**Screening crystals that contain cobalt for a target density**

The question is which of 12 crystals that contain cobalt has a density of 5.2 g/cm³, within 0.2 g/cm³. I calculate the density with PBEsol in GPAW, one candidate at a time.

The mean atomic mass of each candidate is known in advance, as listed here.

| candidate | structure | mean atomic mass (u) |
|---|---|---|
| Al3Co2Rh | P4/mmm | 50.29 |
| Fe4Co5Pt | Cmmm | 71.31 |
| CoCuSi2 | Pmn2_1 | 44.66 |
| ZrTiCo4Si4 | C2/m | 48.72 |
| VAlFeCo | F-43m | 48.18 |
| CoSbS | Pmn2_1 | 70.92 |
| MnCo6Pt | Fm-3m | 75.45 |
| MnCo3Si3Pb | R3 | 65.40 |
| CoCuGe2 | Pnnm | 66.93 |
| MnCo | P4/mmm | 56.94 |
| CoRuSn4 | P4/mmm | 105.81 |
| CoP2 | Pa-3 | 40.29 |

Among crystals that contain cobalt, a higher mean atomic mass has mostly gone with a higher density in earlier results, so I chose the next candidate on that basis.

For Al3Co2Rh, the first candidate, I get 7.0 g/cm³. Since the result is above the target, I picked a crystal with a lower mean atomic mass: CoP2, at 40.29 u. It gives 5.2 g/cm³. This is the crystal I was looking for, so the search ends here.